Search over 11 crystals of space group P2/m. Target formation energy: -1.7121 eV/atom within 0.0700 eV/atom. Each candidate is a separate PBEsol calculation in VASP. The following table gives the mean nearest-neighbour distance of each candidate. All values come from earlier calculations.

| candidate | mean nearest-neighbour distance (Å) |
|---|---|
| AlCo3Cu | 2.4184 |
| AlGaCu2O4 | 1.8733 |
| Al3Cu2Ag | 2.6102 |
| Co2NiPbO4 | 1.9349 |
| Li4YNbN4 | 2.0401 |
| Nb3W | 2.7754 |
| Nb7MoN8 | 2.1597 |
| CaHfCd4Sb4 | 2.9213 |
| Zr2Hf3CrN6 | 2.1885 |
| ZrTiGe2O8 | 1.9290 |
| Ru3WO8 | 1.9327 |

Guide for this search: among crystals of space group P2/m, those with a larger mean nearest-neighbour distance mostly have a higher formation energy. This comes from earlier results.

First: Al3Cu2Ag. Result: -0.1009 eV/atom.

The value is too high, so the search moves to a smaller mean nearest-neighbour distance. AlGaCu2O4 has 1.8733 Å, and its result is -1.7739 eV/atom.

The target was -1.7121 eV/atom. This crystal meets it. No further candidates are needed.